### A target volume per atom for AlSb (wurtzite) and the biaxial strain in the (10-10) plane that yields it

Which biaxial strain in the (10-10) plane gives AlSb (wurtzite) a volume per atom of 30.61 Å³? A result within 0.08 Å³ counts as a hit. Runs are made with PBE in VASP. The calculations can be done only at -2, -1, 0, +1 and +2 %.

We begin with 0 %. This gives 30.24 Å³. The result so far is too low. We know that stretching a crystal usually gives it more volume. So the next run uses +2 %. It gives 31.09 Å³. By a straight line through the last two points, the target lies at about +0.9 %. We run at +1 %, the nearest setting. This gives 30.66 Å³. The tolerance is met. The search took three runs in total.

The next table collects the runs described so far. They are listed in the order they were made.

```json
[
  {"strain (%)": 0, "volume per atom (Å³)": 30.24},
  {"strain (%)": 2, "volume per atom (Å³)": 31.09},
  {"strain (%)": 1, "volume per atom (Å³)": 30.66}
]
```